At what pressure does the minimum direct gap of YScAl2O6 (P-3m1) reach 6.168 eV, within 0.020 eV? Calculations with HSE06 in VASP answer this. The geometries used here come from an earlier relaxation with PBE. The choice of setting is limited to 0, 2.5, 5 and 10 GPa.

The first run, at 0 GPa, gives 5.788 eV. The search began at the end of the range. That first value was too low. So the remaining settings all lie on one side. Next comes 5 GPa, which gives 5.980 eV. The next setting comes from a straight line through the last two runs, which gives about 9.9 GPa. The nearest available choice is 10 GPa. The run there gives 6.154 eV. The search ends here, after three runs. The result is within the tolerance.